### A search over share of P replaced by As for the wanted volume per atom of TaNbP2 (Cm)

The goal is a volume per atom of 16.0 Å³ for TaNbP2 (Cm), within 0.1 Å³. We look for the share of P replaced by As that gives it. The runs use PET-OMat-S in UPET. There are runs at 0, 16.7, 50, 83.3 and 100 %. Those are the only settings we can use.

The search begins at 83.3 %, which gives 17.5 Å³. The value is above the target. We do not yet know the direction, so the next run is at 16.7 %. That gives 16.3 Å³. A linear estimate from the last two points puts the target near 0 %. We run at 0 %, the closest available setting. That gives 16.0 Å³. This is close enough to 16.0 Å³. We are done, after three runs.